**Searching among crystals that contain nitrogen for a prescribed mean nearest-neighbour distance**

Which of 11 crystals that contain nitrogen attains a mean nearest-neighbour distance of 2.0012 Å, within a tolerance of 0.0200 Å? Candidates are calculated in turn, at the PET-OMat-S level in UPET 0.3.1.

Each candidate's mean atomic mass is known from the outset and appears in the table that follows.

\begin{tabular}{lrr}
\hline
candidate & structure & mean atomic mass (u) \\
\hline
HfTi2CN2 & I4mm & 52.37 \\
TaNb3N4 & Pmm2 & 64.46 \\
Ca4LiB3N6 & Im-3m & 20.27 \\
TaMo3N4 & R-3m & 65.60 \\
Zr3TiN4 & R-3m & 47.20 \\
Al5Ga3N8 & Cm & 28.51 \\
ZrMo5N6 & P-3m1 & 54.58 \\
SiGeSnN4 & Cm & 39.35 \\
Al2GaIn3N6 & P3m1 & 46.02 \\
SrSi6N8 & Imm2 & 24.55 \\
Y2GaBN4 & Pm & 39.30 \\
\hline
\end{tabular}

Among crystals that contain nitrogen, a higher mean atomic mass has generally gone together with a larger mean nearest-neighbour distance in earlier results. The search makes use of this. The first candidate is SrSi6N8, whose mean nearest-neighbour distance comes out at 1.7878 Å. The next candidate, SiGeSnN4, has a higher mean atomic mass, namely 39.35 u, since the last result was too low. Its value is 1.9443 Å. Joining the last two results by a straight line suggests a mean atomic mass near 44.73 u. Among those left, Al2GaIn3N6 (46.02 u) is the nearest and gives 1.9950 Å. The target of 2.0012 Å is matched to within the tolerance, and the search among the crystals stops here.